Step by step: reaching a chosen mean nearest-neighbour distance in Ca2TaBiO6 (I4/m) by changing the pressure

We want to find the pressure at which Ca2TaBiO6 (I4/m) has a mean nearest-neighbour distance of 2.0754 Å, allowing 0.0010 Å either way. Each run is a calculation with LDA in the unnamed code. Runs are available at 0, 2, 4 and 8 GPa and at no other settings.

To begin, we try 0 GPa. The result is 2.0882 Å.

A value that is too high can be corrected with some basic physics: pressure usually brings the atoms closer together. So we move to 2 GPa. This gives 2.0817 Å.

A linear estimate from the last two runs points to about 3.9 GPa. The nearest setting available is 4 GPa, and there the result is 2.0756 Å.

This is within the tolerance of the target, so the search ends here after three runs.

Below is the full list of runs from the steps above, kept in the order in which they were made.

```json
[
  {"pressure (GPa)": 0, "mean nearest-neighbour distance (Å)": 2.0882},
  {"pressure (GPa)": 2, "mean nearest-neighbour distance (Å)": 2.0817},
  {"pressure (GPa)": 4, "mean nearest-neighbour distance (Å)": 2.0756}
]
```